Among 10 crystals of two elements, we look for an elastic constant C12 of 108 GPa within 5 GPa, computing each candidate with r2SCAN+rVV10 in the unnamed code.

Before the search starts, we list the volume per atom of each candidate from earlier calculations.

| candidate | structure | volume per atom (Å³) |
|---|---|---|
| BN | P-6m2 | 8.81 |
| Al2S3 | R-3c | 17.13 |
| ZrSe2 | CdI2 type | 25.62 |
| ZnCl2 | R-3m | 20.95 |
| MoB2 | P6_3/mmc | 9.09 |
| CS2 | Pa-3 | 26.00 |
| Te2C | Pa-3 | 35.27 |
| CrB2 | P6_3/mmc | 7.71 |
| Ge3Pb | P-4m2 | 26.75 |
| ScN | rock salt | 11.31 |

Among crystals of two elements, a larger volume per atom has mostly gone together with a lower elastic constant C12 in earlier results, and the search makes use of this. For Ge3Pb, the first candidate, we obtain an elastic constant C12 of 26 GPa. Since the result is too low, we go to a smaller volume per atom: Al2S3, at 17.13 Å³, gives 73 GPa. Drawing a straight line through the last two results, we expect the target at a volume per atom of about 9.97 Å³. The nearest candidate left is MoB2 (9.09 Å³), which yields 136 GPa. A straight line through the two latest results points to a volume per atom near 12.66 Å³. Of the candidates left, ScN (11.31 Å³) fits best. It gives 110 GPa. That is within the tolerance, so the search has found its crystal.